# Finding the share of Si replaced by Ge that gives CoSi2 (fluorite) a chosen volume per atom

Using PBEsol in VASP, we look for the share of Si replaced by Ge at which CoSi2 (fluorite) has a volume per atom of 14.5 Å³, give or take 0.1 Å³. Calculations are available only at the following settings: 0, 25, 50, 75 and 100 %.

A first run at 25 % yields 12.9 Å³. That falls short of the target. To learn which way to move, we run a second calculation at 75 % and obtain 14.0 Å³.

Fitting a straight line to the last two runs places the target at about 98 %. We take 100 %, the nearest available setting, which yields 14.5 Å³. This meets the target within the tolerance, and the search is complete after three runs.